**Tuning the lattice parameter a of RbLaO2 (R-3m) by pressure**

I searched for the pressure that gave RbLaO2 (R-3m) a lattice parameter a of 3.67 Å within 0.01 Å, calculating each setting with PET-OMAD-S in UPET. Only the settings 0, 2.5, 5 and 7.5 GPa were available for runs, so I could not check anything in between.

I started at 5 GPa, which gave 3.59 Å. The result so far was too low, and pressure usually shortens the lattice parameters. That pointed to 0 GPa as the next setting, which gave 3.67 Å. That matched the target of 3.67 Å within the tolerance, so I stopped.